We look for the biaxial strain in the (110) plane that brings the strain normal to the plane of TiCu (P4/nmm) to -1.577 %, to within 0.200 %, with r2SCAN-L calculations run in VASP 6.6.1. The available settings are -3, -1.5, +1.5 and +3 %, and no others.

Starting point: +1.5 %, giving -1.098 %.

The current result is too high. Because a crystal that is stretched in a plane usually gets thinner across it, the step goes to +3 %. It gives -2.157 %.

Result: no suitable setting. The target -1.577 % falls between the results of the adjacent settings +1.5 % and +3 %, both outside the tolerance. Best is +1.5 %, with -1.098 %, and a linear estimate gives about +2.2 %.